Calculations with PBE in VASP seek the biaxial strain in the (001) plane at which the density of Ta (P4_2/mnm) equals 16.095 g/cm³, within 0.020 g/cm³. The possible settings are -1, -0.5, 0, +0.5 and +1 %. Values between them were not calculated.

The search starts at +1 %. This gives 15.925 g/cm³. The last result was too low. In general, stretching a crystal usually lowers its density. This led to +0.5 % as the next setting, with a result of 16.009 g/cm³.

A linear estimate from the last two runs puts the target near −0.01 %. The closest setting is 0 %, which gives 16.092 g/cm³. This is within the tolerance, and the search ended.